Finding a suitable maximum zone-centre phonon frequency without LO shift among crystals of space group R-3m

Which of 13 crystals of space group R-3m has a maximum zone-centre phonon frequency without LO shift of 385.32 cm⁻¹, within 10.00 cm⁻¹? To answer this, we calculate the maximum zone-centre phonon frequency without LO shift with PBE+D3(BJ) in CP2K, one candidate at a time.

Earlier calculations already give the volume per atom of each candidate, as listed in the table below.

```
candidate,volume per atom (Å³)
CsBiO2,20.5
BaCaO2,25.6
Ca2Hg3Si,23.2
LiSbO2,12.7
AgBiS2,21.8
Ca2Hg3Sn,25.9
Sb2S3,23.6
LiBiO2,13.5
KBiO2,17.7
Sb2Te3,32.0
RbBiO2,19.0
ZnPb3S4,23.3
Sb2TeSe2,28.1
```

In earlier results for crystals of space group R-3m, the volume per atom and the maximum zone-centre phonon frequency without LO shift have mostly moved in opposite directions, so that a larger volume per atom usually means a lower maximum zone-centre phonon frequency without LO shift. We follow this pattern when choosing the next candidate.

Our first choice is Sb2Te3, and its maximum zone-centre phonon frequency without LO shift turns out to be 167.22 cm⁻¹. Below the target: a smaller volume per atom is needed, and CsBiO2, at 20.5 Å³, gives 372.23 cm⁻¹. A straight line through the last two results puts the target at a volume per atom of about 19.8 Å³. Of the remaining candidates, RbBiO2 comes nearest, with 19.0 Å³, and gives 384.45 cm⁻¹. This matches the target within the tolerance, so this crystal is the one we were looking for.